# Search among crystals of 5 elements for a target mean nearest-neighbour distance

This search looked among 9 crystals of 5 elements for one with a mean nearest-neighbour distance of 2.55 Å, within 0.03 Å. Candidates were calculated one after another using PBEsol in Quantum ESPRESSO 7.5. The following table lists the mean atomic mass of each candidate, which was known before any calculation.

\begin{tabular}{lrr}
\hline
candidate & structure & mean atomic mass (u) \\
\hline
MgZnCd2As2I2 & Pm & 89.8 \\
KCaCO3F & P-6m2 & 22.6 \\
ZnCdWMoO8 & P2 & 48.8 \\
CdCuAgSiTe4 & I-4 & 102.8 \\
TiZnNi3SiO8 & R3m & 31.8 \\
SrCaZrMnO6 & Pmmm & 37.0 \\
Mg8Hg4Te7Se4S & P3m1 & 93.2 \\
Li2MgSiSe3S & Cm & 41.9 \\
Cs4Ca4SbAs2P & I4mm & 82.9 \\
\hline
\end{tabular}

Earlier results for crystals of 5 elements showed that those with a higher mean atomic mass mostly had a larger mean nearest-neighbour distance. This guided the choice of candidates.

The first calculation, for SrCaZrMnO6, gave a mean nearest-neighbour distance of 2.08 Å.

This was too low, so a crystal with a higher mean atomic mass came next: ZnCdWMoO8, with a mean atomic mass of 48.8 u. It gave 1.88 Å.

Contrary to the rule of thumb, ZnCdWMoO8 took the value further from the target. The mean atomic mass alone did not decide the outcome, and the search went on. Since the value was too low, Mg8Hg4Te7Se4S was calculated next, as its mean atomic mass of 93.2 u was higher. The result was 2.65 Å.

A linear estimate from the last two results placed the target near a mean atomic mass of 87.4 u. The closest remaining candidate was MgZnCd2As2I2, at 89.8 u, which gave 2.57 Å.

The value was within the tolerance, so this crystal was taken as the result of the search.